Search over pressure for a target volume per atom of Ca2CdSnCl8 (P4mm)

The aim is to find the pressure at which Ca2CdSnCl8 (P4mm) has a volume per atom of 25.962 Å³ to within 0.200 Å³. Each run is a PBE+D3(BJ) calculation in VASP 6.6.1. Runs are restricted to 0, 1.5, 3 and 4.5 GPa, with no intermediate settings possible.

A first calculation at 4.5 GPa returns 24.033 Å³.

The current value is too low. It is known that pressure lowers the volume per atom. Accordingly, 1.5 GPa comes next and yields 25.930 Å³.

This meets the target within the tolerance, which ends the search.